Screening crystals of space group P2_1/m for a target electronic permittivity

The aim is to find which of 12 crystals of space group P2_1/m has an electronic permittivity of 2.5, within 0.1. The electronic permittivity is calculated with PBEsol in VASP, one candidate at a time. Earlier calculations provide the minimum direct gaps below for the candidates.

```
candidate  minimum direct gap (eV)
SrSO3                          4.4
TiSnO3                         2.1
LaCN2Cl                        3.6
Hf2GeN4                        1.6
CsClO3                         5.5
CsPH2O4                        5.4
LaYO3                          4.1
LiClO3                         5.1
PbSO3                          3.3
LaAlO3                         4.3
Si2SnN4                        2.3
LaScO3                         3.9
```

Earlier results for crystals of space group P2_1/m show that those with a larger minimum direct gap mostly have a lower electronic permittivity, which guides the choice.

We start with Hf2GeN4, which gives 6.5.

The result is too high. Next is CsPH2O4, whose minimum direct gap is larger (5.4 eV), giving 2.5.

With the target of 2.5 met within tolerance, this crystal ends the search. In total, two runs were made.